# Finding the share of As replaced by Sb at which Ga2In2As3P (Pmm2) reaches a target mean nearest-neighbour distance

The target for Ga2In2As3P (Pmm2) is a mean nearest-neighbour distance of 2.66 Å, within 0.01 Å. The setting to find is the share of As replaced by Sb, and PBE calculations in VASP are used for it. Calculations can be done at 0, 16.7, 50, 83.3 and 100 % and at no other setting.

The first run, at 16.7 %, gives 2.53 Å. That falls short of the target. A second run at 0 % should show the direction, and it gives 2.52 Å. The result moved away from the target, so we go to the other side, at 50 %, and get 2.57 Å.

Closer, but not there yet. We continue to 83.3 % and get 2.60 Å. That was the right way, though not far enough. A run further on, at 100 %, gives 2.66 Å. That is within the tolerance, so the search stops here.